### Finding the pressure that gives CoNiRuSi6 (Imm2) a target lattice parameter a

This search asks which pressure gives CoNiRuSi6 (Imm2) a lattice parameter a of 3.8269 Å, within 0.0060 Å. The calculations are done with MACE-MPA-0 in MACE 0.3.16. Runs can be done at 0, 3, 6 and 9 GPa, but not at any setting in between or beyond.

We start at 3 GPa and get 3.8468 Å. Physics helps here: pressure usually shortens the lattice parameters. As the current value is too high, we move to 9 GPa. The result is 3.7840 Å. A linear estimate from the last two runs points to about 4.9 GPa. We use 6 GPa, the nearest setting we can run, and obtain 3.8150 Å. None of the available settings works. The target of 3.8269 Å falls between the results for the neighbours 3 GPa and 6 GPa, and both miss by more than the tolerance. Of the two, 6 GPa comes closest with 3.8150 Å. A straight line between the results suggests about 4.9 GPa.